Which of these 12 crystals that contain carbon has an elastic constant C33 of 168 GPa, within 20 GPa? We find out by running PET-OMat-S in UPET on one candidate at a time.

The table below collects the formation energy of each candidate, as earlier calculations give it.

| candidate | structure | formation energy (eV/atom) |
|---|---|---|
| Si2SnC3 | I-4m2 | 0.17 |
| Ta3VC2 | P3m1 | -0.57 |
| Hf6AlSiC4 | P-6m2 | -0.88 |
| MoSi2C3 | P6_3mc | 0.10 |
| Si6SnC7 | I-4m2 | -0.06 |
| Si4GeC3 | P-4m2 | 0.06 |
| Ti2CrWC4 | R-3m | -0.41 |
| Al4SiC2 | R3m | 0.16 |
| TiCrAlC | P-3m1 | -0.46 |
| V5CN4 | I4/m | -0.94 |
| LuIn3C3 | P6_3/mmc | 0.49 |
| Hf2W2CN3 | P-6m2 | -0.72 |

Here the formation energy helps us. For crystals that contain carbon, earlier results show that a higher formation energy mostly means a lower elastic constant C33, so we pick candidates accordingly.

First up is Hf2W2CN3. It comes out at 569 GPa.

That lands too high. We choose LuIn3C3, which has a higher formation energy of 0.49 eV/atom, and get 157 GPa.

This crystal fits 168 GPa, and the search ends here after two runs.